**Finding the right pressure for a chosen magnetocrystalline anisotropy per volume in MnGaNi2 (I4/mmm)**

At which pressure does the magnetocrystalline anisotropy per volume of MnGaNi2 (I4/mmm) reach -2.02 MJ/m³, give or take 0.03 MJ/m³? Calculations with PBEsol in VASP can answer that. Only 0, 5, 10 and 15 GPa are available as settings for the runs.

The search opens at 0 GPa, with a result of -1.46 MJ/m³.
The opening run sat at one end of the range of settings, and its value was too high. With only one direction left to explore, we move to 5 GPa, which produces -1.66 MJ/m³.
The last two runs, joined by a straight line, reach the target at roughly 14.0 GPa. So the next run is at 15 GPa, the nearest setting available, giving -2.03 MJ/m³.
With this result inside the tolerance, the search is complete after three runs.

The table below lists every run described above, in the order in which they were made.

| pressure (GPa) | magnetic anisotropy per volume, positive for an easy axis (MJ/m³) |
|---|---|
| 0 | -1.46 |
| 5 | -1.66 |
| 15 | -2.03 |